At which thickness of a film with (010) faces does the mean nearest-neighbour distance of Si2C (C2/m) reach 1.769 Å, within 0.001 Å? Calculations with PBE in VASP are used to answer this question. Within this study, a crystal can be computed at 4.8, 6.5, 8.1 and 9.7 Å only.

The search begins at 6.5 Å, where the result is 1.751 Å. The result is too low. To learn which way the value moves, a second calculation is made at 8.1 Å, which returns 1.759 Å. Since the value is approaching the target but has not reached it, the following run is at 9.7 Å. It returns 1.769 Å. The value is acceptably close to 1.769 Å, and no further runs are required.

All runs mentioned in the preceding account appear in the table below, listed in the order in which they were performed.

```
thickness (Å)  mean nearest-neighbour distance (Å)
6.5                                          1.751
8.1                                          1.759
9.7                                          1.769
```